Choosing the thickness of a film with (101) faces to tune the mean nearest-neighbour distance of NiCu (P4/mmm)

Using UPET 0.3.1 and PET-MAD-S 1.6, we sought the thickness of a film with (101) faces at which the mean nearest-neighbour distance of NiCu (P4/mmm) comes to 2.4275 Å, with a tolerance of 0.0009 Å. The possible settings are 6, 8, 10 and 12 Å, and no others.

Starting at 8 Å, we obtain 2.4331 Å. That is too high, and one run does not show which way to go, so a second run follows at 6 Å. It gives 2.4273 Å. The result is within tolerance, which ends the search after two runs.